### Search for the share of Ga replaced by In that gives GaAs (zinc blende) the wanted mean nearest-neighbour distance

Here the question is at what share of Ga replaced by In the mean nearest-neighbour distance of GaAs (zinc blende) comes to 2.5555 Å within 0.0100 Å, and it is answered by SevenNet-0 calculations run in SevenNet 0.13.0. Only the settings 0, 25, 50, 75 and 100 % were accessible in the calculations.

The search begins at 100 %, where the result is 2.6807 Å. The first run was made at one end of the available range, and its result was too high. Only settings on one side of it therefore remain, and the next run uses 75 %, which gives 2.5822 Å. Moving in the same direction but further, to 50 %, yields 2.5555 Å. This lies within the tolerance, so the search ends here.